Search over pressure for a chosen volume per atom of ZnSnO2 (P4mm)

For ZnSnO2 (P4mm), the pressure giving a volume per atom of 14.053 Å³, to within 0.100 Å³, was sought through a series of calculations with vdW-DF-cx in SIESTA. At no setting other than 0, 1.5, 3 and 6 GPa was a run possible.

Starting at 0 GPa, the calculation returned 16.414 Å³. 1.5 GPa was tried next and gave 15.447 Å³. It had been chosen because the value was too high and because pressure lowers the volume per atom. From the last two runs, a linear estimate placed the target at roughly 3.7 GPa. The nearest setting available was 3 GPa, which gave 14.921 Å³. A straight line through the last two runs reached the target at about 5.5 GPa. The nearest available setting, 6 GPa, gave 14.065 Å³. This was within the tolerance, and the search ended.